Using PBEsol in VASP 6.6.1, we calculate the longitudinal speed of sound of 13 crystals of three elements one by one until we find a value within 0.20 km/s of 4.86 km/s. For each candidate we already have the mean nearest-neighbour distance from previous calculations, as listed here:

| candidate | structure | mean nearest-neighbour distance (Å) |
|---|---|---|
| RbNbO3 | cubic perovskite | 2.1797 |
| Sc3C2Cl | P-3m1 | 2.3321 |
| GaAlAs2 | Pmn2_1 | 2.4527 |
| Zn2SeS | P-4m2 | 2.3605 |
| RbNaS3 | Cmc2_1 | 2.4845 |
| ZrTa3C4 | Pm-3m | 2.2464 |
| WSiC2 | P-4m2 | 1.9400 |
| Li2SiO3 | Cmc2_1 | 1.7264 |
| TiMoC2 | P4/mmm | 2.1433 |
| MgSiAs2 | I-42d | 2.4250 |
| Cs2PtCl6 | Fm-3m | 2.6090 |
| K2PdBr4 | P4/mmm | 2.7020 |
| InCuPt2 | P4/mmm | 2.7545 |

We rely on a trend seen earlier for crystals of three elements: where the mean nearest-neighbour distance is larger, the longitudinal speed of sound is mostly lower. This helps decide which candidate comes next. First up is Li2SiO3, with a calculated longitudinal speed of sound of 7.61 km/s. Too high. We move to a crystal with a larger mean nearest-neighbour distance, namely TiMoC2 (2.1433 Å), which gives 9.37 km/s. With TiMoC2, the value moved further from the target, which the rule of thumb did not predict. Mean nearest-neighbour distance alone is not enough, so we keep searching. To bring the value down toward the target, we try a larger mean nearest-neighbour distance. K2PdBr4, at 2.7020 Å, gives 2.45 km/s. According to a straight line through the two most recent results, the target corresponds to a mean nearest-neighbour distance of about 2.5074 Å. The candidate closest to this value is RbNaS3, with 2.4845 Å, and it produces 3.49 km/s. A straight line through the last two results suggests a mean nearest-neighbour distance near 2.1980 Å. RbNbO3, at 2.1797 Å, is the nearest remaining candidate and yields 7.82 km/s. The last two results, joined by a straight line, indicate a mean nearest-neighbour distance of about 2.3881 Å. The next candidate is therefore Zn2SeS, whose mean nearest-neighbour distance of 2.3605 Å is closest, and the calculation gives 4.86 km/s. That meets the requirement, and this crystal is the one the search was after. The search took six runs.